Target: a lattice parameter a of 5.533 Å ± 0.020 Å for GaAlN2 (P3m1). Runs with SevenNet-l3i5+D3(BJ) in SevenNet 0.13.0 vary the share of Ga replaced by In until the target is met. Runs are possible only at 0, 25, 50, 75 and 100 %.

Starting at 75 %, the calculation returns 5.687 Å.

This exceeds the target, but one result cannot say which way to move. A second run at 50 % gives 5.619 Å.

By a straight line through the two latest runs, the target falls at about 18 %. The closest setting, 25 %, yields 5.540 Å.

The value falls within the tolerance. No further run is needed.